In this section, the pressure was sought at which the mean nearest-neighbour distance of GaInO3 (I4/mcm) reached 1.9767 Å to within 0.0020 Å. The runs were made with PBE in Quantum ESPRESSO. No settings other than 0, 3, 6, 9 and 12 GPa could be used for the runs.

The search began at 6 GPa, where the value came out at 1.9918 Å. The value obtained so far was too high. Since pressure usually brings the atoms closer together, the next run used 9 GPa, which gave 1.9836 Å. By a linear estimate through the last two points, the target lay at about 11.5 GPa. At 12 GPa, the nearest setting that could be used, the result was 1.9759 Å. Since the value was within the tolerance, the search concluded, having required three runs in all.

The entries in the table below follow the sequence in which the calculations were performed.

```
pressure (GPa),mean nearest-neighbour distance (Å)
6,1.9918
9,1.9836
12,1.9759
```